To see where the strain normal to the plane of HfTi3O8 (Cmmm) comes to 0.291 % within 0.060 %, I varied the biaxial strain in the (001) plane and calculated each case with PBEsol in VASP. Runs are possible only at -1, -0.5, +0.5 and +1 %.

I started at +1 % and got −0.612 %. The last result was too low, and since a crystal that is stretched in a plane usually gets thinner across it, +0.5 % was the sensible next setting. That run gave −0.314 %. From a linear estimate based on the last two results, the target should lie near −0.52 %. I ran the closest available setting, −0.5 %, and got 0.329 %. This meets the target of 0.291 % within the tolerance, and I ended the search after three runs.